# Pressure needed for a chosen mean nearest-neighbour distance in Cd2Sn2TeS3 (Pmmm)

For Cd2Sn2TeS3 (Pmmm), I need the pressure that brings the mean nearest-neighbour distance to 2.793 Å, within 0.003 Å. The runs use SevenNet-l3i5 in SevenNet 0.13.0. Only 0, 1, 2, 3 and 4 GPa can be computed, so I stay with those.

I start at 0 GPa. It gives 2.834 Å.

Current result: too high. Because pressure usually brings the atoms closer together, the next setting is 2 GPa. It gives 2.804 Å.

A linear estimate gives about 2.7 GPa. I take 3 GPa, the nearest setting, and get 2.791 Å.

3 GPa meets the target with 2.791 Å. I needed three runs.